**Dependence of the minimum direct gap of SnS2 (CdI2 type) on pressure**

For SnS2 (CdI2 type), the pressure is sought that gives a minimum direct gap of 1.579 eV, with a tolerance of 0.008 eV. All runs use PBE+D3(BJ) in VASP. The protocol allows calculations at 0, 1.5, 3, 4.5 and 6 GPa and at no intermediate or further settings.

Starting at 0 GPa, the calculation yields 1.738 eV. The first run used an end setting of the range and its result was too high, so only settings on one side remain. The next is 1.5 GPa, which gives 1.628 eV. Right direction, insufficient step. Next run at 3 GPa: 1.575 eV. The result agrees with the target of 1.579 eV to within the tolerance, so the search is complete after three runs.

The runs described above are listed below in the order in which they were carried out.

```
pressure (GPa)  minimum direct gap (eV)
0                                 1.738
1.5                               1.628
3                                 1.575
```